## Screening crystals of space group Cm for a given effective hole mass

Which of 9 crystals of space group Cm has an effective hole mass of 0.779 mₑ, within 0.020 mₑ? The effective hole mass is calculated for one candidate at a time, with LDA in SIESTA. All structures were first relaxed with PBEsol. The values were then calculated on these structures. The band gap of every candidate is known from earlier calculations. It is listed in the following table.

\begin{tabular}{lr}
\hline
candidate & band gap (eV) \\
\hline
HfSi3Ge2N8 & 1.4 \\
Si7Ge5 & 0.4 \\
Al2Ga3BN6 & 3.2 \\
Al2GaBAs4 & 0.3 \\
NaLiAs2Se4 & 0.5 \\
GaAlN2 & 3.1 \\
AlGa2BN4 & 3.0 \\
Mg5CdO6 & 2.1 \\
Al5Ga2InN8 & 2.9 \\
\hline
\end{tabular}

For crystals of space group Cm, earlier results link a larger band gap with a larger effective hole mass in most cases. The choice of the next candidate followed this rule.

1. The search begins with GaAlN2, which gives 0.598 mₑ.
2. The result is below the target. So the next candidate has a larger band gap: Al2Ga3BN6, at 3.2 eV. It gives 0.776 mₑ.

This crystal is the one sought. The search needed two runs in total.